This page tracks a search: what biaxial strain in the (0001) plane brings the strain normal to the plane of Al2Ga (CdI2 type) to 1.47 %, to within 0.30 %? The calculations use PET-OMat-S in UPET 0.3.1. We can run the calculations only at -2.4, -1.2, +1.2 and +2.4 %.

We start at -2.4 % and get 3.31 %.

The current value is too high. Physics tells us that a crystal that is stretched in a plane usually gets thinner across it. On that basis we pick -1.2 % next and get 1.57 %.

This meets the target of 1.47 % within the tolerance, which ends the search after two runs.